We search 13 single layers that contain selenium for an in-plane Young's modulus of 63 N/m, within 3 N/m, calculating one candidate after another with PBE as implemented in CP2K. For reference, the following table lists the mean nearest-neighbour distance of each candidate, taken from earlier calculations.

```
candidate  mean nearest-neighbour distance (Å)
ZrSe2                                   2.7317
Mo2SeS3                                 2.4395
Ta2SiSe2                                2.5688
ScSbTeSe2                               2.8347
PbSe                                    2.8400
Hf3Se2S4                                2.5697
NbAsSe4                                 2.5366
Mo2Se3S                                 2.4892
W2SeS3                                  2.4356
GaInSe2                                 2.6020
Bi2Se3                                  2.9357
SnBiSbSe4                               2.9255
Re2SeS3                                 2.4187
```

Earlier work on single layers that contain selenium suggests a helpful rule for them: where the mean nearest-neighbour distance is larger, the in-plane Young's modulus is mostly lower. This guides the choice. The first candidate is W2SeS3, with an in-plane Young's modulus of 137 N/m. Since the result is above the target, the next candidate should have a larger mean nearest-neighbour distance. We pick SnBiSbSe4 (2.9255 Å), which gives 84 N/m. That is too high, so we turn to a crystal with a larger mean nearest-neighbour distance: Bi2Se3, whose mean nearest-neighbour distance is 2.9357 Å. It gives 64 N/m. It therefore matches the target of 63 N/m, and the search is complete.